Which of 9 crystals that contain molybdenum has an elastic constant C44 of 11.23 GPa, within 0.50 GPa? The elastic constant C44 is calculated for one candidate at a time, with PBE+D3(BJ) in the unnamed code. Earlier calculations give the formation energy of each candidate. The table below lists them.

```
candidate          formation energy (eV/atom)
WMoSeS3 (P3m1)                          −0.88
WMoSe4 (P-6m2)                          −0.62
MoSeS (R3m)                             −0.85
ZrMoS4 (P-6m2)                          −1.16
PtMoTe2Se2 (P3m1)                       −0.18
TiMoS4 (P-6m2)                          −1.13
MoTeS (P6_3mc)                          −0.60
TaMoS4 (P-6m2)                          −1.08
W2Mo2TeSe7 (P3m1)                       −0.56
```

For crystals that contain molybdenum, earlier results link a higher formation energy with a higher elastic constant C44 in most cases. The choice of the next candidate followed this rule. ZrMoS4 is calculated first. Its elastic constant C44 comes out as 8.23 GPa. The result is below the target. So the next candidate has a higher formation energy: TaMoS4, at −1.08 eV/atom. It gives 13.40 GPa. A straight line through the last two results puts the target at a formation energy of about −1.11 eV/atom. Of the remaining candidates, TiMoS4 comes nearest, with −1.13 eV/atom. It gives 11.26 GPa. This crystal is the one sought. The search needed three runs in total.